**Finding the pressure that gives WMoO5 (I4mm) a wanted change in volume per atom**

We want the change in volume per atom of WMoO5 (I4mm) to come to -12.52 %, within 1.00 %, by changing the pressure. Calculations with PBE in VASP show when it does. The choice is limited to 5, 10, 15 and 20 GPa, the only settings at which runs can be made.

The search begins at 20 GPa, which gives -23.75 %.

The first result, taken at an end of the range, was too low. That leaves settings on one side only, so we go on with 10 GPa, which yields -7.67 %.

Draw a straight line through the last two results: it hits the target near 13.0 GPa. The nearest setting we can use is 15 GPa, and it gives -12.69 %.

That is close enough to the target of -12.52 %, and we are done after three runs.

The runs described above appear below in the same order as they were made.

| pressure (GPa) | change in volume (%) |
|---|---|
| 20 | -23.75 |
| 10 | -7.67 |
| 15 | -12.69 |